The task here is to find the biaxial strain in the (001) plane at which the volume per atom of BaSrHf2O6 (Fm-3m) comes to 14.41 Å³, within 0.04 Å³. We answer it by calculation with PBE in GPAW. We are restricted to the settings -3.6, -2.4, -1.2 and 0 %, since these are the only ones for which calculations can be run.

A first calculation at 0 % yields 14.67 Å³. It helps here to recall that stretching a crystal usually gives it more volume. The value obtained so far is too high, so the next run uses -1.2 %, on the side this indicates, and yields 14.40 Å³.

The target of 14.41 Å³ is thus met within the tolerance, and the search ends. Between the runs, interpolation puts the point where the value is exactly 14.41 Å³ at about -1.16 %.